### Finding the biaxial strain in the (010) plane that gives NbWMo2Se8 (Pmm2) a chosen mean nearest-neighbour distance

At which biaxial strain in the (010) plane does the mean nearest-neighbour distance of NbWMo2Se8 (Pmm2) come to 2.535 Å, within 0.002 Å? Calculations with GFN1-xTB in tblite give the answer. Calculations are available only at the following settings: -1.5, 0, +1.5 and +3 %.

Starting at +3 %, we obtain 2.556 Å. The value so far is too high. Since stretching a crystal usually moves its atoms apart, the next run moves to 0 %, which gives 2.535 Å. The result lies within the tolerance, and no further runs are needed.